## The shear modulus across crystals of space group P1 that contain phosphorus and how to hit a target

To find which of 15 crystals of space group P1 that contain phosphorus has a shear modulus of 24.9 GPa within 3.0 GPa, we run MACE-MPA-0 calculations in MACE 0.3.16, one candidate at a time. From earlier calculations, we have the following values of formation energy for the candidates.

```
candidate     formation energy (eV/atom)
Al2Ga4As5P                         −0.41
Si2As3PO14                         −1.81
TaNb3P4                            −0.95
Al5SbAsP3                          −0.49
Al2Ga4AsP5                         −0.48
Si2AsP3O14                         −2.20
Si3GeP4SeO                         −0.46
Al2In2SbAs2P                       −0.29
Ga6In2SbAsP6                       −0.33
BPSO3                              −1.82
Al2Ga4As3P3                        −0.45
Al5Sb2AsP2                         −0.38
AlGa3InBP6                         −0.30
AlInP6O18                          −2.39
In4AsPO10                          −1.78
```

The choice is guided by earlier results for crystals of space group P1 that contain phosphorus: those whose formation energy is higher mostly have a shear modulus that is lower. The search opens with TaNb3P4, and its shear modulus is 115.0 GPa. That is too high, so we turn to a crystal with a higher formation energy: Al2In2SbAs2P, whose formation energy is −0.29 eV/atom. It gives 26.5 GPa. So this crystal is the one sought, found in two runs.